Calculations with MACE-MPA-0 in MACE were used to determine the biaxial strain in the (001) plane for which MgZn6O7 (Imm2) reaches a volume per atom of 12.45 Å³, within 0.01 Å³. Calculations are available only at 0, +1, +2 and +3 %, so the answer is limited to these settings.

The search began at 0 %, where the value is 12.39 Å³.

So far the result is too low. Because stretching a crystal usually gives it more volume, the search continued with +1 % and obtained 12.45 Å³.

The result falls within the tolerance, so no further runs are needed. In total the search took two runs.